Finding the wanted band gap among crystals that contain gold

The question is which of 10 crystals that contain gold has a band gap of 0.201 eV, within 0.050 eV. I calculate the band gap with HSE06 in VASP 6.6.1, one candidate at a time. I relaxed the crystal structures beforehand with PBEsol, a different method from the one behind these values.

The table below lists the mean atomic mass of each candidate, which is already known.

```
candidate        structure  mean atomic mass (u)
CaAuAs            P6_3/mmc                103.99
Li2AuAsS4            P-42m                 51.75
Au2GeS3                 Cc                 93.79
NaAu2N              P4/mmm                107.73
Au2GeSe3                Cm                117.25
LaAuPb              P6_3mc                181.03
AgAu                  R-3m                152.42
NaAuF4              I4/mcm                 49.33
Cs2Au2Br3Cl3          Fmm2                100.58
CaAuAs        half-Heusler                103.99
```

For crystals that contain gold, earlier results show the band gap mostly falling as the mean atomic mass rises. I use this to pick the next candidate. My first calculation is for Cs2Au2Br3Cl3 and gives 0.799 eV. The value is too high. Next is Au2GeSe3, with a higher mean atomic mass of 117.25 u, and it gives 0.000 eV. The linear estimate from the last two results points to a mean atomic mass of about 113.06 u. NaAu2N is nearest among those left, with 107.73 u, and comes out at 0.183 eV. This meets the target 0.201 eV within the tolerance, and the search ends with this crystal.